## Searching films with (0001) faces for a target work function

Among 9 films with (0001) faces, which one has a work function of 3.932 eV, to within 0.040 eV? Each candidate is calculated in turn with PBE, using Quantum ESPRESSO.

Earlier calculations give the mean nearest-neighbour distance of each candidate, as listed in the table below.

```
candidate,crystal structure,film,mean nearest-neighbour distance (Å)
Pd(0001),P6_3/mmc,15.8 Å,2.7877
TiTa(0001),–,"9 Å, Ta at the surface",2.8750
Zr(0001),hcp,15.5 Å,3.1014
Nb3Te4(0001),P6_3/m,7.3 Å,2.7273
Sc2Hf3Cd3(0001),–,"10 Å, Cd at the surface",3.0045
GaCu3(0001),P6_3/mmc,6.4 Å,2.6140
Pb(0001),hcp,8.8 Å,3.5386
GaInP2(0001),–,"13 Å, In at the surface",2.3467
In(0001),P6_3/mmc,8.3 Å,3.3546
```

Earlier results for films with (0001) faces show that those with a larger mean nearest-neighbour distance mostly have a smaller work function, and we use this to guide the choice. Our first candidate, GaCu3(0001), gives 4.736 eV. Since the value is too high, we try Zr(0001), whose mean nearest-neighbour distance is larger at 3.1014 Å. The result is 4.184 eV. From a straight line through the two most recent results, we need a mean nearest-neighbour distance of about 3.3239 Å. In(0001), with 3.3546 Å, is the closest of the remaining candidates and gives 3.912 eV. That matches the target of 3.932 eV within the tolerance, and the search is complete after three runs.